**Volume per atom of K2BaSnO4 (C2/m) as a function of share of K replaced by Na**

We sought the share of K replaced by Na at which the volume per atom of K2BaSnO4 (C2/m) reaches 17.466 Å³ within 0.100 Å³, using MACE-MPA-0 calculations in MACE. Calculations are available only at the following settings: 0, 25, 50, 75 and 100 %.

The search started at 75 % with a result of 16.765 Å³.

This is too low, and since the direction of change is not yet known, a second run was made at 50 %. It gives 17.449 Å³.

This agrees with the target of 17.466 Å³ within the tolerance, and the search ends after two runs.